Finding a crystal with a required electronic permittivity among crystals that contain silicon

This section shows how to search a set of 11 crystals that contain silicon for an electronic permittivity of 2.4, within 0.2. The electronic permittivity of each candidate is calculated in turn with r2SCAN+D3(BJ) in the unnamed plane-wave code. These calculations start from crystal structures that had been relaxed with r2SCAN. Before we begin, it is helpful to see the band gap of each candidate. The values in the table come from earlier calculations.

\begin{tabular}{lr}
\hline
candidate & band gap (eV) \\
\hline
SiGe2SnO8 (C2) & 3.665 \\
GaAuSiSe4 (I-4) & 1.498 \\
SiGe3N4O2 (P1) & 3.906 \\
LiGaSiSe4 (I-4) & 3.122 \\
Cu2SiS3 (Cmc2\_1) & 1.538 \\
Si3N4 (P6\_3/m) & 4.990 \\
Si3GeN4O2 (P1) & 4.889 \\
Si2GeSnO8 (P1) & 3.919 \\
Si3SnO8 (C2) & 4.269 \\
MgSiP2 (I-42d) & 1.617 \\
SiC (R3m) & 2.388 \\
\hline
\end{tabular}

Earlier results for crystals that contain silicon show that those with a larger band gap mostly have a lower electronic permittivity. We use this trend to guide our choice.

A first calculation is made for SiGe2SnO8. The result is 2.8. The result exceeds the target. Following the rule of thumb, we move to a larger band gap and calculate Si2GeSnO8, whose band gap is 3.919 eV. The result is 2.6. Its value matches the target of 2.4 within the tolerance, so this crystal is the one we sought.